Setting the pressure so that BaSnO3 (R-3) has the required change in volume per atom

Which pressure gives BaSnO3 (R-3) a change in volume per atom of -15.6 %, within 0.5 %? Runs with r2SCAN in VASP 6.6.1 settle this. Only 5, 10, 15 and 20 GPa may be used as settings for the runs.

The first run, at 10 GPa, gives -8.4 %. This is too high, and one run does not show which way to go, so a second run is made at 15 GPa. It gives -12.1 %.

A straight line through the two latest results meets the target near 19.7 GPa, so the next run is at 20 GPa: -15.4 %. This falls within the tolerance, which ends the search.